The task was to find a crystal with a lattice parameter a of 4.43 Å, within 0.01 Å, among 8 crystals of space group P-4m2. Calculations used PBEsol+SOC in VASP, one crystal after another. We already had the mean atomic mass of all candidates. Here it is.

| candidate | mean atomic mass (u) |
|---|---|
| SiGe3 | 61.49 |
| MgZnTe2 | 86.22 |
| Al2SbAs | 62.66 |
| ZnCdTe2 | 108.25 |
| HgZnTe2 | 130.29 |
| Ge3Sn | 84.15 |
| Ge3Pb | 106.27 |
| ZnPbTe2 | 131.94 |

Among crystals of space group P-4m2, a higher mean atomic mass had mostly gone with a larger lattice parameter a in earlier results. We used this to choose.

1. Ge3Sn was calculated first. The lattice parameter a was 4.18 Å.
2. The result was below the target. We chose HgZnTe2, whose mean atomic mass was higher at 130.29 u. It gave 4.44 Å.

This was the crystal we were looking for. The search stopped.